Which of 10 crystals that contain vanadium has a volume per atom of 14.2 Å³, within 0.1 Å³? The volume per atom is calculated with PBEsol in the unnamed plane-wave code, one candidate at a time. The table below gives the known mean atomic mass of each candidate.

```
candidate   structure  mean atomic mass (u)
VMn2Sn        Heusler                 69.88
VNi3           I4/mmm                 56.76
V6CoRh           Pm-3                 58.44
LiVSO            P3m1                 26.49
TaVSe5            P-1                 89.54
V4Fe4BiAs3      P-43m                 71.74
Sr2VMnO6       P4/mmm                 37.71
TiVO4           I-4m2                 27.13
VGe2           P6_222                 65.40
V8Pt           I4/mmm                 66.96
```

Earlier work on crystals that contain vanadium shows a trend. A higher mean atomic mass mostly comes with a larger volume per atom. The next candidate is chosen with this in mind.

1. The search begins with VMn2Sn, which gives a volume per atom of 13.1 Å³.
2. The result is too low. We turn to a higher mean atomic mass and choose V4Fe4BiAs3 (71.74 u). It yields 14.2 Å³.

This is the crystal that was looked for. The search took two runs.